Screening crystals that contain hydrogen for a target density

The question is which of 14 crystals that contain hydrogen reaches a density of 1.343 g/cm³, within 0.300 g/cm³. We answer it by calculating one candidate after the other with PBE in the unnamed code.

Each candidate's mean atomic mass is already available. The table below collects these values.

\begin{tabular}{lrr}
\hline
candidate & structure & mean atomic mass (u) \\
\hline
Sn4H & P-43m & 95.2 \\
HfH3F & Pm-3m & 40.1 \\
Li3H & Cu3Au type & 5.5 \\
Hf2H3 & P6/mmm & 72.0 \\
Rb2H & P4\_2/nmc & 57.3 \\
Na4HF3 & Pmmm & 18.7 \\
Nb2H3 & R-3c & 37.8 \\
Tl2Sn2H5 & R-3m & 72.4 \\
Sc2H & Pmna & 30.3 \\
Pb4H & P6/mmm & 166.0 \\
Ca3H2 & P-3m1 & 24.5 \\
CaH4 & Pm-3m & 8.8 \\
Hf2H & F-43m & 119.3 \\
MgH2 & Pm & 8.8 \\
\hline
\end{tabular}

To choose the next candidate, we use a trend seen in earlier results for crystals that contain hydrogen: where the mean atomic mass is higher, the density is mostly higher as well.

The first candidate is Sn4H, and its density comes out as 6.646 g/cm³.

Too high, then, and so the next candidate should have a lower mean atomic mass. We take Ca3H2 (24.5 u) and find 1.499 g/cm³.

That is close enough to the target of 1.343 g/cm³, so this crystal is our answer.